Which of these 10 crystals that contain indium has a band gap of 4.551 eV, within 0.070 eV? We calculate the band gap for one candidate at a time, using PBEsol0 in VASP. The crystal structures themselves come from an earlier relaxation with r2SCAN, a separate method. Here is the mean atomic mass of each candidate, which is already known:

```
candidate,structure,mean atomic mass (u)
Ga3In3As5P,Pmm2,79.93
AgInTe2,I-42d,119.47
GaInAg2O4,P-3m1,58.03
GaIn4Sb2As3,Cm,99.73
GaInSb2,P3m1,107.02
AlIn4As5,R3m,86.09
LiInO2,R-3m,38.44
AlIn2SbAs2,Cm,88.04
AlGa2In3Sb6,P31m,103.45
AlIn3N4,P3m1,53.43
```

Earlier results for crystals that contain indium show that those with a higher mean atomic mass mostly have a smaller band gap. We use this to guide our choice.

First we calculate GaInAg2O4 and get a band gap of 2.368 eV.

The value is below the target. We move to a lower mean atomic mass and pick LiInO2, with 38.44 u, which gives 4.571 eV.

This crystal matches the target of 4.551 eV, so we are done after two runs.